We have 11 films that contain tin. We want one with a surface energy of 0.42 J/m², give or take 0.03 J/m². Each candidate is calculated separately with PBEsol in VASP. For each candidate, the mean nearest-neighbour distance has been calculated before. These values are collected below.

```
candidate          crystal structure    film  mean nearest-neighbour distance (Å)
SnS(110)                   rock salt   8.1 Å                                 2.64
CdSnO3(0001)                     R-3  20.0 Å                                 2.09
NiAuPdSn(11-20)                 P3m1   8.0 Å                                 2.50
BaSrTiSnO6(100)                  I-4   8.5 Å                                 2.05
Ge4SnTe4Se(11-20)                R3m   8.4 Å                                 2.74
SnSe(110)                  rock salt  14.7 Å                                 2.86
Ca2SnO4(010)                    Pbam   4.8 Å                                 2.10
Sn4As3(10-11)                   R-3m  10.6 Å                                 2.75
LiAg2Sn(110)                 Heusler   6.9 Å                                 2.74
CuAuSn8(010)                    C222   5.8 Å                                 2.72
Cu2AgSn(100)                    Pmmn   6.6 Å                                 2.67
```

The mean nearest-neighbour distance is a good guide here. For films that contain tin, earlier results show that a larger mean nearest-neighbour distance mostly means a lower surface energy. We choose candidates with this in mind.

The search starts at Cu2AgSn(100). There the surface energy is 0.97 J/m². This result is too high. So we pick a crystal with a larger mean nearest-neighbour distance. We choose SnSe(110), whose mean nearest-neighbour distance is 2.86 Å. It gives 0.44 J/m². This crystal is the one we wanted. The search ends after two runs.